Which of 14 crystals of space group Pm-3m that contain nitrogen has a shear modulus of 138.2 GPa, within 4.0 GPa? The shear modulus is calculated with MACE-MPA-0 in MACE for one candidate at a time. The formation energy of the candidates, as obtained in earlier calculations, is summarised in the following table.

```
candidate  formation energy (eV/atom)
ZnCo3N                          -0.10
Y3InN                           -1.04
Sc4C3N                          -0.59
Sc3InN4                         -1.39
ScAl3N4                         -1.27
Cr3GaN                          -0.28
Ti3CrN4                         -1.43
Hf4CN3                          -1.67
Cr3InN                          -0.10
TiNb3N4                         -1.14
Hf3TiN4                         -1.80
ZrHf3N4                         -1.80
Fe3ReN                           0.11
YSc3N                           -0.54
```

For crystals of space group Pm-3m that contain nitrogen, earlier results indicate that the formation energy and the shear modulus mostly move in opposite directions: a higher formation energy tends to accompany a smaller value of shear modulus. The choice of candidates follows this.

For ZnCo3N, the first candidate, the calculation gives 88.8 GPa. This result is too low, so the next candidate has a lower formation energy: Y3InN, with -1.04 eV/atom. It gives 58.1 GPa. The result for Y3InN moved away from the target, against the rule of thumb, so the formation energy does not account for everything. The search continues. Because the result is too low, Hf3TiN4 is calculated next. Its formation energy of -1.80 eV/atom is lower, and it yields 136.8 GPa. This crystal fulfils the condition, which concludes the search.